Mean nearest-neighbour distance of BaSi6N8 (Imm2) as a function of biaxial strain in the (100) plane

The aim is to find the biaxial strain in the (100) plane at which BaSi6N8 (Imm2) has a mean nearest-neighbour distance of 1.7800 Å, within 0.0007 Å. Method: r2SCAN in VASP. Calculations can be done at -1, -0.5, 0, +0.5 and +1 % and at no other setting.

A run at 0 % yields 1.7834 Å.

The current value is too high. It is known that stretching a crystal usually moves its atoms apart. This points to -0.5 %, and the run there gives 1.7801 Å.

Close enough to the target. Search finished after two runs.